Task: find the pressure at which the lattice parameter a of FeW (Cmmm) reaches 3.109 Å, within 0.002 Å. Calculations use PBEsol in VASP. The available settings are limited to 0, 5, 10 and 15 GPa, and no runs are possible in between.

A first run at 0 GPa gives a value of 3.131 Å. The result so far is too high, and pressure usually shortens the lattice parameters. On that basis the search continues with 5 GPa, which returns 3.119 Å. The last two runs, joined by a straight line, point to roughly 9.2 GPa. Run at 10 GPa: 3.109 Å. This agrees with the target within tolerance, which ends the search.